Among 10 crystals of space group Imma, the one with a volume per atom of 11.0 Å³, within 0.2 Å³, is sought. The volume per atom is calculated with PET-OMat-S in UPET for one candidate at a time. The following table gives the known mean atomic mass of every candidate.

```
candidate  mean atomic mass (u)
LiMnRhO4                   32.7
LaAlO3                     42.8
PdPbO2                     86.4
Co2SnO4                    42.9
GeSnO2                     55.8
Fe2RuSn3                   94.8
Hf2CN                      95.7
ZrHfC2                     73.4
ScMnCo                     52.9
TiBe                       28.4
```

Earlier results for crystals of space group Imma show that those with a higher mean atomic mass mostly have a larger volume per atom. This is used to guide the choice of candidates. The first candidate is Co2SnO4, for which a volume per atom of 12.0 Å³ is obtained. The last result exceeds the target. A candidate with a lower mean atomic mass is therefore calculated: LiMnRhO4 (32.7 u), which yields 10.7 Å³. A higher mean atomic mass is sought in the next candidate because the last result lies below the target. This leads to LaAlO3, with 42.8 u, which gives 11.1 Å³. The target is thereby met within the tolerance, and this crystal is taken as the one looked for.